Among 9 crystals of three elements, we looked for a density of states near the Fermi level of 0.15 states/eV per atom, within 0.03 states/eV per atom. The density of states near the Fermi level was computed with LDA in VASP for one candidate at a time. The structures used here had been relaxed with rev-vdW-DF2.

The table gives the mean atomic mass, known beforehand for all candidates.

```
candidate  structure  mean atomic mass (u)
In4SnC2          R3m                    86
SiSI2           C2/m                    78
WBiF           P-6m2                   137
WAsF           P-6m2                    93
ZrMoTe4        P-6m2                   116
B2AsN           P3m1                    28
Nb2PdS6         C2/m                    54
Ti2Ge2Te5      P-3m1                    98
TiPbTe3          R3m                   128
```

The choice of candidates followed a trend from earlier results for crystals of three elements. In these, the mean atomic mass and the density of states near the Fermi level mostly rise together. For WBiF, the first candidate, the density of states near the Fermi level is 1.26 states/eV per atom. The result exceeds the target. B2AsN, with its lower mean atomic mass of 28 u, gives 0.17 states/eV per atom. The result lies within the tolerance. This crystal is the one sought for a target of 0.15 states/eV per atom, found after two runs.